So for PtRu3 (Imm2), we're looking for the thickness of a film with (100) faces where the surface energy comes out at 3.32 J/m², within 0.01 J/m². The runs are PBEsol, done in GPAW 26.7.0. We can't pick any setting we like. We can run at 4.1, 5.4, 6.8 and 8.1 Å, and only there.

The first run is at 4.1 Å, and it gives 3.09 J/m². The first run used the extreme setting. Its value came out too low. That leaves one direction. We try 5.4 Å and get 3.25 J/m². Right direction, too small a step. Next is 8.1 Å. Result: 3.32 J/m². That is close enough to 3.32 J/m². The search is done after three runs.